Finding a crystal with a wanted density of states near the Fermi level among crystals of space group I4/m that contain oxygen

This search goes through 12 crystals of space group I4/m that contain oxygen to find one with a density of states near the Fermi level of 0.39 states/eV per atom, within 0.01 states/eV per atom. The density of states near the Fermi level is calculated with PBE in the unnamed code, one candidate at a time. From earlier calculations we already know the volume per atom of each candidate. The table lists them.

| candidate | volume per atom (Å³) |
|---|---|
| Sr2RuSnO6 | 13.157 |
| Sr2TiRuO6 | 12.256 |
| Sr2RuGeO6 | 12.023 |
| Sr2NbPbO6 | 14.941 |
| Sr2ZrRuO6 | 13.251 |
| Ti4O5 | 10.193 |
| Sc2AlRuO6 | 10.394 |
| Sr2HfRuO6 | 13.167 |
| AlRuBi2O6 | 11.769 |
| La2AlRuO6 | 11.873 |
| Sr2TiNbO6 | 12.767 |
| Ca2TaRuO6 | 12.144 |

Earlier results for crystals of space group I4/m that contain oxygen show that those with a larger volume per atom mostly have a lower density of states near the Fermi level. We can use this to guide the choice.

1. As a first try, La2AlRuO6 gives 0.44 states/eV per atom.
2. That is too high, so next is a crystal with a larger volume per atom: Sr2TiNbO6, at 12.767 Å³. It gives 0.23 states/eV per atom.
3. Using a straight line through the two latest results, the estimate is a volume per atom of about 12.086 Å³. Of the candidates left, Ca2TaRuO6 (12.144 Å³) is closest, and its result is 0.40 states/eV per atom.

This crystal matches the target, which ends the search after three runs.